The aim is to find the pressure at which Lu (hcp) has a density of 10.60 g/cm³, within 0.02 g/cm³. The runs were made with PBE+D3 in CP2K 2026.2. The choice is limited to 0, 0.5, 1 and 1.5 GPa, since these are the only settings at which runs can be made.

At 1.5 GPa, the first run yields 10.80 g/cm³.

Here the value is too high, and pressure raises the density. This points to 0.5 GPa as the next setting, which yields 10.60 g/cm³. This is close enough to the target to fall within the tolerance, and the search finishes with two runs.